**Searching crystals that contain bromine for a given mean nearest-neighbour distance**

Which of 12 crystals that contain bromine has a mean nearest-neighbour distance of 3.1326 Å, within 0.0300 Å? The mean nearest-neighbour distance was calculated for one candidate at a time with PBE in VASP.

The following table gives the previously known mean atomic mass for every candidate.

| candidate | structure | mean atomic mass (u) |
|---|---|---|
| Mn2PBr | R-3m | 55.19 |
| Cs2IBr | P4/mmm | 118.16 |
| Cs2AlAgBr6 | Fm-3m | 88.01 |
| CsHgIBr2 | P4/mmm | 124.04 |
| CsRbMg2Br6 | P-6m2 | 74.64 |
| CsSnIBrCl | P4/mmm | 98.77 |
| AlCuAsBr | I2_12_12_1 | 61.34 |
| Ag2IBr | Imma | 105.64 |
| Na4LiBr5 | I4/mmm | 49.84 |
| K2WBr5Cl | I4mm | 77.45 |
| InTlBrCl | P4mm | 108.64 |
| Ag2IBr | P4/nmm | 105.64 |

In earlier results for crystals that contain bromine, crystals with a higher mean atomic mass have mostly shown a larger mean nearest-neighbour distance. This observation is used to choose among the candidates.

The first candidate is InTlBrCl, whose mean nearest-neighbour distance comes out as 3.2751 Å. The value lies above the target. CsSnIBrCl, whose mean atomic mass is lower at 98.77 u, is therefore calculated next and gives 3.1542 Å. Since the value is within the tolerance, this crystal is identified as the one sought, and no further candidates need to be examined.